**A target volume per atom among crystals that contain lithium**

This search asks which of 9 crystals that contain lithium reaches a volume per atom of 12.214 Å³, within 0.300 Å³. We use PET-OMAD-S in UPET and calculate one candidate at a time.

We do not need to calculate the mean atomic mass, because it is already known for all candidates, and the table lists it.

<table>
<tr><th>candidate</th><th>mean atomic mass (u)</th></tr>
<tr><td>Li4SnO4 (I4/m)</td><td>23.4</td></tr>
<tr><td>NaLi3Cl4 (Pm-3m)</td><td>23.2</td></tr>
<tr><td>CaLiAlF6 (P312)</td><td>20.9</td></tr>
<tr><td>Li2VCuS4 (P-42m)</td><td>32.1</td></tr>
<tr><td>Li2InAg (F-43m)</td><td>59.1</td></tr>
<tr><td>Na2LiF3 (P-3m1)</td><td>18.3</td></tr>
<tr><td>LiAsF6 (R-3)</td><td>24.5</td></tr>
<tr><td>LiIn2Pd (Heusler)</td><td>85.8</td></tr>
<tr><td>Li2O (rutile)</td><td>10.0</td></tr>
</table>

Earlier results for crystals that contain lithium show that those with a higher mean atomic mass mostly have a larger volume per atom. We used this to guide our choice of candidates.

We begin the search with CaLiAlF6 and obtain a volume per atom of 11.610 Å³.

We need to bring the value up, so the next crystal should have a higher mean atomic mass. We pick LiAsF6 (24.5 u) and get 12.265 Å³.

This crystal is therefore the one we set out to find, with 12.214 Å³ as the target, and no further candidates needed checking.